The question here concerns BiTeI (single layer): for what biaxial strain in its plane is its film height equal to 3.693 Å, within 0.007 Å? I address it with MACE-MPA-0, as implemented in MACE 0.3.16. Calculations are available only at the following settings: -1, 0, +1 and +2 %.

A first calculation at 0 % yields 3.740 Å.

The result exceeds the target. To learn which way to proceed, I ran a second calculation at +1 %, with the result 3.696 Å.

The result falls within the tolerance, and two runs were enough to reach it.